Target uniaxial stress for LuYCo4 (F-43m): search over the strain along [110] under uniaxial stress

We search for the strain along [110] under uniaxial stress that brings the uniaxial stress of LuYCo4 (F-43m) to -1.7 GPa ± 0.2 GPa. All runs use PET-OMat-S in UPET 0.3.1. Runs are possible only at -2, -1, +1 and +2 %.

We start at -1 %. The result is -0.8 GPa.

The value so far is too high. Since more stretching needs more tensile stress, the next setting is -2 %. It gives -1.7 GPa.

The target is met within the tolerance, and the search is complete.